This entry documents a search among 14 crystals that contain indium for a formation energy of -0.38 eV/atom (tolerance 0.05 eV/atom), evaluating candidates individually with r2SCAN in VASP 6.6.1. The mean nearest-neighbour distance of each candidate is known from earlier calculations and is listed below.

| candidate | structure | mean nearest-neighbour distance (Å) |
|---|---|---|
| AlGa2InS6 | R3 | 2.402 |
| ScGa2InO6 | R3 | 1.973 |
| GaInAsP | Ima2 | 2.451 |
| AlIn2Ni3 | P-3m1 | 2.577 |
| In3SbAs2 | P2/m | 2.863 |
| Al2GaIn2Sb5 | Cm | 2.701 |
| In4Ag3 | Amm2 | 2.929 |
| In4Sb3P | P-43m | 2.697 |
| Sc2GaInN4 | P-42m | 2.040 |
| Ga2In3As5 | R3m | 2.529 |
| Y3Sc2In3N8 | Cm | 2.321 |
| LiIn | R-3m | 3.033 |
| AlInSe3 | Cm | 2.516 |
| InNiBi | half-Heusler | 2.765 |

The choice of candidate is guided by earlier results for crystals that contain indium: where the mean nearest-neighbour distance is larger, the formation energy is mostly higher as well. For Y3Sc2In3N8, the first crystal calculated, the formation energy is -1.26 eV/atom. This result is too low. A crystal with a larger mean nearest-neighbour distance is therefore next. This is Al2GaIn2Sb5, with a mean nearest-neighbour distance of 2.701 Å. It gives -0.24 eV/atom. The straight line through the two most recent results reaches the target at a mean nearest-neighbour distance of about 2.649 Å. In4Sb3P, whose mean nearest-neighbour distance of 2.697 Å is nearest, yields -0.24 eV/atom. As the result exceeds the target, the next candidate should have a smaller mean nearest-neighbour distance. AlIn2Ni3, with 2.577 Å, yields -0.25 eV/atom. To bring the result down, a crystal with a smaller mean nearest-neighbour distance is chosen, namely AlInSe3 at 2.516 Å, and it yields -0.78 eV/atom. Too low, so the search moves to a larger mean nearest-neighbour distance. Ga2In3As5, with 2.529 Å, gives -0.39 eV/atom. Ga2In3As5 gives -0.39 eV/atom, which meets the target of -0.38 eV/atom, after six runs.